Choice of the share of In replaced by Al for a prescribed density of In2O3 (R-3c)

Calculations with MACE-MPA-0 (MACE) are used to find the share of In replaced by Al that brings the density of In2O3 (R-3c) to 4.977 g/cm³, within 0.200 g/cm³. Calculations are available only at the following settings: 0, 25, 50, 75 and 100 %.

An initial run at 100 % gives 3.876 g/cm³. An extreme setting was tried first. Its result was too low, which leaves only the settings on one side of it. Of these, 75 % is run next and gives 4.994 g/cm³. Result: 75 %, giving 4.994 g/cm³ (target 4.977 g/cm³). Total: two runs. Interpolating between the calculated points, 4.977 g/cm³ is reached at about 75.4 %.